We seek the share of Al replaced by Ga at which InAlN2 (R-3m) attains a volume per atom of 11.36 Å³ to within 0.03 Å³, determining it through PBE calculations in the unnamed code. Because runs can be performed only at 0, 33.3, 66.7 and 100 %, the discussion that follows is confined to these settings.

At 33.3 %, the initial calculation yields 10.93 Å³. The result falls short of the target, but one run alone does not reveal which way to move, so a further calculation at 0 % follows and gives 10.71 Å³.

Linear estimation from the two most recent results places the target near 98 %. The closest setting on offer is 100 %, where the result is 11.37 Å³. Since this meets the target of 11.36 Å³ within the tolerance, the search ended here, having required three runs in all.